**Tuning the minimum direct gap of YScAlN3 (Imm2) by pressure**

Using VASP with PBEsol, we search for the pressure giving YScAlN3 (Imm2) a minimum direct gap of 0.81 eV, within 0.01 eV. Only the settings 0, 4, 8 and 12 GPa are available for runs.

A first run at 0 GPa returns 1.02 eV. Since the opening run used a limiting setting and its value was too high, only one side is left to try. Running 4 GPa next gives 0.95 eV. From a straight line through the two latest results, the target should lie near 12.0 GPa. The closest setting, 12 GPa, gives 0.82 eV. Since this falls within the tolerance, no further run is needed.

The following table gives each run in turn, from first to last.

```
pressure (GPa)  minimum direct gap (eV)
0                                  1.02
4                                  0.95
12                                 0.82
```